Which of 16 crystals that contain palladium has a Debye temperature of 222.01 K, to within 5.00 K, is determined by calculating one candidate after another with EAM in LAMMPS.

The candidates are listed below together with their mean nearest-neighbour distance, taken from earlier calculations.

```
candidate       structure  mean nearest-neighbour distance (Å)
Ni2Pd              I4/mmm                                2.525
CoPdPt               P3m1                                2.613
Fe2CoPd            I4/mmm                                2.604
TaPd8              I4/mmm                                2.758
Fe2CoNi2Pd3          Amm2                                2.595
Fe2CoPd3             Amm2                                2.610
Fe2CoNiPd2           Amm2                                2.575
Fe2CoPd               R3m                                2.548
FePd6Pt              Cmcm                                2.693
Ni3Pd              P4/mmm                                2.506
Pd2Pt3               C2/m                                2.744
Fe3Co3Ni3Pd2Pt         Pm                                2.522
Fe2CoPd              Pmmm                                2.539
Fe2CoPd              Cmmm                                2.603
FeNi4Pd2             C2/m                                2.513
AgAu3Pd2             C2/m                                2.821
```

In earlier results for crystals that contain palladium, the mean nearest-neighbour distance and the Debye temperature mostly change in opposite directions. This relation, limited to crystals that contain palladium, served as a guide in the search.

Starting with FeNi4Pd2, a value of 315.07 K is obtained. Since the value is too high, the search moves to a larger mean nearest-neighbour distance. For Pd2Pt3, with 2.744 Å, 261.72 K is obtained. This result is too high, so a crystal with a larger mean nearest-neighbour distance is taken next: AgAu3Pd2, with a mean nearest-neighbour distance of 2.821 Å. It gives 202.25 K. Based on a straight line through the last two values, the target lies at a mean nearest-neighbour distance of approximately 2.795 Å. The closest candidate not yet calculated is TaPd8, at 2.758 Å, and its result is 220.97 K. This is within the tolerance of the target, 222.01 K, and this crystal is therefore identified as the one sought. The search ended after four runs.